We seek the pressure that brings the lattice parameter b of NbInS4 (Cmmm) to 8.93 Å. The tolerance is 0.04 Å. Calculations use CHGNet 0.3.0 in the chgnet package. Calculations are available only at 0, 2, 4, 6 and 8 GPa.

We start at 0 GPa. This gives 9.32 Å. Because pressure usually shortens the lattice parameters, a result that is too high points to 4 GPa. That setting gives 8.76 Å. A linear estimate from the last two runs gives about 2.8 GPa. We run at 2 GPa, the closest setting, and obtain 8.92 Å. This value is close enough to 8.93 Å. The search is complete after three runs.